The question is which biaxial strain in the (110) plane gives HfSi2SnO8 (I-4m2) a band gap of 2.55 eV, within 0.02 eV. It is answered by calculations with PBE, carried out in GPAW 26.7.0. Calculations are available only at the following settings: 0, +1, +2 and +3 %.

The first run, at 0 %, gives 2.66 eV.

The search proceeds to +2 % and obtains 2.40 eV. This follows from the first run, made at the edge of the range, having returned too high a value, which left only one side to explore.

The last two runs, joined by a straight line, point to about +0.8 %. The nearest setting that can be used is +1 %, giving 2.54 eV.

This is within the tolerance, and the search ends after three runs.